Target: a mean nearest-neighbour distance of 2.3297 Å (tolerance 0.0020 Å) for GaS (R-3m), adjusted through the biaxial strain in the (0001) plane. Method: LDA, the unnamed code. The computed settings are restricted to -2.4, -1.2, 0, +1.2 and +2.4 %.

A first run was made at +2.4 %. It gives 2.3365 Å.
The result is too high. The side of the next step is fixed by the fact that stretching a crystal usually moves its atoms apart, and the run at +1.2 % gave 2.3242 Å.
Between the adjacent settings +1.2 % and +2.4 % the result passes the target of 2.3297 Å, but at neither setting is it within the tolerance. The best available setting is +1.2 % (2.3242 Å). Interpolating linearly gives approximately +1.7 %.